The task is to find the pressure at which the Debye temperature of SiC (wurtzite) reaches 1148 K, within 1 K. PBEsol calculations in Quantum ESPRESSO 7.5 provide the answer. The setup permits calculations at 0, 5, 10 and 20 GPa and at no other settings.

The first run, at 0 GPa, gives 1140 K.

Because the first run sits at an end of the range and falls short, the search continues on the one remaining side. Setting 10 GPa follows and yields 1154 K.

A straight line through the last two runs reaches the target at about 5.7 GPa. The nearest available setting is 5 GPa, which gives 1148 K.

This lies within the tolerance around the target of 1148 K, so the search stops after three runs.